### The mean nearest-neighbour distance across crystals of space group C2/m and the search for a target value

Which of 9 crystals of space group C2/m has a mean nearest-neighbour distance of 2.54 Å, within 0.02 Å? The mean nearest-neighbour distance is calculated for one candidate at a time with r2SCAN+D3(BJ) in the unnamed code. Each candidate's mean atomic mass is available beforehand and is shown below.

```
candidate	mean atomic mass (u)
Sc2O3	27.6
Hf2TiSe4S2	87.2
Ca3V2O8	26.9
Sc2S3	37.2
As2Se3	77.4
TiSn2Se2S4	63.5
La2AlGaO6	47.1
Sc2Se3	65.4
BiBr	144.4
```

In crystals of space group C2/m, as earlier results show, those with a higher mean atomic mass mostly also have a larger mean nearest-neighbour distance. The search is directed accordingly. A first calculation for BiBr yields 2.94 Å. This is too high, so a crystal with a lower mean atomic mass comes next: As2Se3, whose mean atomic mass is 77.4 u. It gives 2.48 Å. A linear estimate from the last two results places the target near a mean atomic mass of 86.1 u. The closest remaining candidate is Hf2TiSe4S2 (87.2 u), which yields 2.55 Å. The search thus ends with this crystal, which meets the target within the tolerance.